My goal was to find, among 11 crystals that contain zirconium, one whose volume per atom comes to 22.5 Å³ within 0.4 Å³. I ran PET-OMAD-S calculations in UPET 0.3.1 for one candidate at a time. The table below gives the mean atomic mass of each candidate, known before the search.

```json
[
  {"candidate": "ZrHfSi2 (Pmmn)", "mean atomic mass (u)": 81.47},
  {"candidate": "Zr2TaGe2 (P4/mbm)", "mean atomic mass (u)": 101.73},
  {"candidate": "Zr2HfNbN4 (Cmmm)", "mean atomic mass (u)": 63.73},
  {"candidate": "ZrTaSi2 (Pmc2_1)", "mean atomic mass (u)": 82.09},
  {"candidate": "Zr3Hf2NbN6 (P3m1)", "mean atomic mass (u)": 67.30},
  {"candidate": "ZrMoSi (Pnma)", "mean atomic mass (u)": 71.75},
  {"candidate": "ZrIn (Pnma)", "mean atomic mass (u)": 103.02},
  {"candidate": "ZrHfSi2 (Pmc2_1)", "mean atomic mass (u)": 81.47},
  {"candidate": "ZrRh3 (Cu3Au type)", "mean atomic mass (u)": 99.99},
  {"candidate": "ZrC (P6_3/mmc)", "mean atomic mass (u)": 51.62},
  {"candidate": "Zr4AlIn (P-6m2)", "mean atomic mass (u)": 84.45}
]
```

I chose with one rule in mind: for crystals that contain zirconium, earlier results show the mean atomic mass and the volume per atom mostly rise together, so a higher mean atomic mass points to a larger volume per atom.

First up was Zr2HfNbN4, at 11.4 Å³. As the last result was too low, the search moved to a higher mean atomic mass and took Zr2TaGe2 (101.73 u), giving 17.9 Å³. Too low. Next I took ZrIn, whose mean atomic mass is higher (103.02 u), and got 22.4 Å³. That makes this the crystal I was after, matching 22.5 Å³ closely enough.